### Screening of crystals of space group Amm2 for a chosen formation energy

Using the unnamed code with r2SCAN, the formation energy was computed candidate by candidate to find which of 14 crystals of space group Amm2 comes to -1.17 eV/atom within 0.10 eV/atom.

The mean nearest-neighbour distance of each candidate, known from earlier calculations, is listed in the following table.

| candidate | mean nearest-neighbour distance (Å) |
|---|---|
| MgZnCd2O4 | 2.03 |
| Nb6BC3 | 2.32 |
| KScTi2O6 | 1.96 |
| Zn4SeS3 | 2.35 |
| Ti3Ag5 | 2.84 |
| ZrTiPb2O6 | 2.03 |
| Na12CuAgHg2O8 | 2.17 |
| SrNb6O16 | 1.96 |
| RhRu11 | 2.63 |
| BaTi2PbO6 | 2.02 |
| In4Sb3As | 2.75 |
| Th3Co3SnPb2 | 2.80 |
| ZrSiGe2O8 | 1.85 |
| MgZnGe4O10 | 1.86 |

Since, for crystals of space group Amm2, a larger mean nearest-neighbour distance has mostly been found together with a higher formation energy, this trend served as a guide for the choice.

The first candidate is Zn4SeS3, with a calculated formation energy of -0.95 eV/atom.

The value lies above the target. The search therefore moves to Nb6BC3, whose mean nearest-neighbour distance of 2.32 Å is smaller, and obtains -0.37 eV/atom.

With Nb6BC3, the result departs from the target instead of approaching it, so the mean nearest-neighbour distance cannot be the only factor. As the value is above the target, MgZnCd2O4 is chosen next for its smaller mean nearest-neighbour distance of 2.03 Å, and it gives -1.68 eV/atom.

From a straight line through the two most recent results, the target corresponds to a mean nearest-neighbour distance of roughly 2.14 Å. The nearest remaining candidate, Na12CuAgHg2O8 (2.17 Å), gives -1.10 eV/atom.

At -1.10 eV/atom, Na12CuAgHg2O8 meets the target, which completes the search after four runs.